Finding the biaxial strain in the (0001) plane that gives ZrTi3MoN5 (R3m) a desired volume per atom

For ZrTi3MoN5 (R3m), the biaxial strain in the (0001) plane is sought at which its volume per atom comes to 10.122 Å³, within 0.010 Å³, by means of PET-OMat-S calculations performed with UPET. Calculations are available only at -2.4, -1.6, -0.8 and 0 %, so the answer can be given only in terms of these settings.

The first run, at 0 %, gives 10.190 Å³. The present value is too high. Given that stretching a crystal usually gives it more volume, the appropriate step is towards -1.6 %, and the run at that setting returned 10.041 Å³.

From a straight line through the last two results, the target should be reached at about -0.73 %, and the run at the nearest available setting, -0.8 %, yields 10.117 Å³. No further calculation is required, as this result already lies within the tolerance.